# Identifying a crystal with the target density among crystals with the rock-salt structure

Which of 11 crystals with the rock-salt structure has a density of 7.4 g/cm³ within 0.2 g/cm³? The density is calculated with BLYP in VASP, one candidate at a time.

For all candidates, the mean atomic mass is known beforehand and listed below.

| candidate | mean atomic mass (u) |
|---|---|
| AlN | 20 |
| PbS | 120 |
| MgO | 20 |
| CaO | 28 |
| NaCl | 29 |
| TiC | 30 |
| SrTe | 108 |
| ScS | 39 |
| PbTe | 167 |
| MnO | 35 |
| PbSe | 143 |

Earlier results for crystals with the rock-salt structure show that those with a higher mean atomic mass mostly have a higher density, which guides the choice. For the first candidate, AlN, the density is 4.0 g/cm³. This is too low, so a crystal with a higher mean atomic mass follows: PbS (120 u), which gives 6.9 g/cm³. From the last two results, a straight line suggests a mean atomic mass of about 137 u. PbSe, with 143 u, is nearest among the rest and gives 7.4 g/cm³. The search therefore ends here, with this crystal as the one sought.